Candidates: 15 crystals that contain cobalt. Target maximum zone-centre phonon frequency without LO shift 289.1 cm⁻¹ ± 7.0 cm⁻¹. One calculation per candidate, MACE-MPA-0, MACE 0.3.16.

Earlier calculations give the following mean nearest-neighbour distance for the candidates.

```
candidate,structure,mean nearest-neighbour distance (Å)
CoNi3SiGe,P3m1,2.34
TaAlCo4,F-43m,2.47
Fe7Co,C2/m,2.48
Fe6CoPt5,P4/mmm,2.64
FeCo2Ni,P3m1,2.49
LuCo4Ni,P-6m2,2.49
CoPdSi4,I4_1/amd,2.36
Al5CoW2,P4/mmm,2.63
Zr2InCoAu,Cmmm,2.69
Al2Ga2CoAu,R-3m,2.42
HfBe2Co,Heusler,2.50
TaCo2Ru,P4/mmm,2.64
CoRu,C2/m,2.54
CoNi2Cu,R3m,2.48
FeCo2Pt,P4/mmm,2.60
```

For crystals that contain cobalt, earlier results give a trend: where the mean nearest-neighbour distance is larger, the maximum zone-centre phonon frequency without LO shift is mostly lower. The choice of candidates follows this.

Start with CoNi3SiGe: 337.0 cm⁻¹.

Above target, so larger mean nearest-neighbour distance next: Al2Ga2CoAu, mean nearest-neighbour distance 2.42 Å, gives 287.3 cm⁻¹.

This is the crystal sought. Search closed.